How to search crystals that contain sulfur for a target minimum direct gap

Which of these 11 crystals that contain sulfur has a minimum direct gap of 3.630 eV, to within 0.100 eV? To find out, we calculate the minimum direct gap for one candidate at a time, using GLLB-SC in GPAW. The crystal structures used here were relaxed beforehand with a different method, PBEsol. Before we start, it helps to look at the known mean atomic mass of each candidate, listed below.

\begin{tabular}{lrr}
\hline
candidate & structure & mean atomic mass (u) \\
\hline
TiSn3S8 & R-3m & 55.0 \\
FeS2 & Pa-3 & 40.0 \\
YTlS2 & R-3m & 89.4 \\
ZnS & wurtzite & 48.7 \\
Cs2S3 & Cmc2\_1 & 72.4 \\
MgZn3S4 & Pm & 43.6 \\
SiS2 & Cc & 30.7 \\
Mg3CdS4 & P-43m & 39.2 \\
MgZnS2 & R3m & 38.5 \\
Mg2Pb2SeS3 & P3m1 & 79.8 \\
Cd2HgSeS2 & I-4m2 & 94.8 \\
\hline
\end{tabular}

When we choose among the candidates, a pattern from earlier results helps. In crystals that contain sulfur, those with a higher mean atomic mass mostly have a smaller minimum direct gap.

1. First we take Mg3CdS4, for which the minimum direct gap is 4.899 eV.
2. Since the value exceeds the target, the next candidate should have a higher mean atomic mass. The calculation for TiSn3S8, whose mean atomic mass is 55.0 u, gives 1.357 eV.
3. The last two results define a straight line, and that line meets the target at a mean atomic mass of about 44.9 u. Of the remaining candidates, MgZn3S4, with 43.6 u, is the best match. It gives 4.084 eV.
4. From a straight line through the two most recent results, we aim for a mean atomic mass of about 45.5 u. The nearest candidate left is ZnS, at 48.7 u, and the calculation gives 3.851 eV.

Here the search stops without a result. If we follow the rule that guided it and look at the values gathered so far, the mean atomic mass we are after should be between 48.7 u and 55.0 u. No untried candidate sits inside those bounds. Of all the crystals we computed in four runs, ZnS came closest, with a value of 3.851 eV.